## Fermi velocity across crystals of space group P-3m1: finding a match to the target

Out of 15 crystals of space group P-3m1, which one has a Fermi velocity of 4.045 ×10⁵ m/s within 0.200 ×10⁵ m/s? Candidates are calculated one at a time with PBE in VASP 6.6.1 to answer this.

Below are the candidates together with their mean atomic mass, which is known already.

```
candidate  mean atomic mass (u)
AlCo3                        51
Nb2W                        123
In2AuSn                     136
ZrTiN2                       42
Nb2CN                        53
LiNiSn2                      76
HfWN2                        98
Mn2Pd                        72
Ni2Pd                        75
ZrCrN2                       43
CoAg                         83
WMoSb2                      131
CoNiTe2                      93
CrGeTe2                      95
TaCrN2                       65
```

Among crystals of space group P-3m1, earlier results indicate that a higher mean atomic mass usually goes with a higher Fermi velocity. That trend is used to guide the search. Starting with AlCo3, the calculation gives 2.480 ×10⁵ m/s. That is too low, so the next candidate should have a mean atomic mass that is higher: Ni2Pd, with 75 u. It gives 2.488 ×10⁵ m/s. Being too low, this calls for a candidate with a mean atomic mass that is higher. HfWN2, at 98 u, gives 4.151 ×10⁵ m/s. This is the one we were after, which ends the search after three runs.